## Dependence of the uniaxial stress of PtIrO4 (Cmmm) on strain along [100] under uniaxial stress

At which strain along [100] under uniaxial stress does the uniaxial stress of PtIrO4 (Cmmm) come to -6.3 GPa, within 0.6 GPa? The question is addressed by calculations with MACE-MPA-0, carried out in MACE 0.3.16. Runs can be carried out at -2, -1, +1 and +2 %, and at no other settings.

Starting at -1 %, the calculation returns -2.9 GPa.

Given that more stretching needs more tensile stress, and that the present value is too high, the setting -2 % follows. Its result is -6.2 GPa.

After two runs, the setting -2 % yields -6.2 GPa, which meets the target of -6.3 GPa.